# Adjusting the density of GaInCu2O4 (Pnnm) by biaxial strain in the (100) plane

This section follows a search for the biaxial strain in the (100) plane at which the density of GaInCu2O4 (Pnnm) equals 6.184 g/cm³ within 0.010 g/cm³, using PET-OMat-S+D3(BJ) in UPET. Runs exist for -1, 0, +1 and +2 % and for no other settings, so the question has to be answered on this grid.

The first run, at 0 %, gives 6.253 g/cm³. Our current result is too high. We know from physics that stretching a crystal usually lowers its density. This points to +1 % as the next setting, and the calculation gives 6.182 g/cm³. With this value inside the tolerance, the search is complete after two runs.